Longitudinal speed of sound across crystals of space group R-3m and choice of a crystal with the wanted value

Using UPET 0.3.1 with PET-OMAD-S, the longitudinal speed of sound was computed candidate by candidate to find which of 9 crystals of space group R-3m comes to 7.357 km/s within 0.100 km/s. Already available for all candidates is the mean atomic mass, as listed here.

| candidate | mean atomic mass (u) |
|---|---|
| Ta2AlB6 | 50.42 |
| AlCuO2 | 30.63 |
| B6Bi | 39.12 |
| Lu2YB6 | 55.97 |
| Nb2WMo2 | 112.31 |
| Sc8AlInN10 | 32.08 |
| Ge2SeS | 64.07 |
| CdPb3Te4 | 155.55 |
| CaSi2 | 32.08 |

The choice of candidates was guided by earlier results for crystals of space group R-3m, in which those with a higher mean atomic mass mostly show a lower longitudinal speed of sound.

First in line is Lu2YB6, yielding 6.993 km/s.

Since the value is below the target, the next choice is Ta2AlB6, whose mean atomic mass is lower at 50.42 u. The result is 6.957 km/s.

The result for Ta2AlB6 moved away from the target, contrary to the rule of thumb, so the mean atomic mass is evidently not all that counts. Since the value falls short, a candidate with a lower mean atomic mass comes next. That is B6Bi (39.12 u), which gives 7.026 km/s.

Since the value falls short, a candidate with a lower mean atomic mass comes next. That is AlCuO2 (30.63 u), which gives 7.415 km/s.

Hence this crystal is the one being looked for, and no further candidates need to be examined.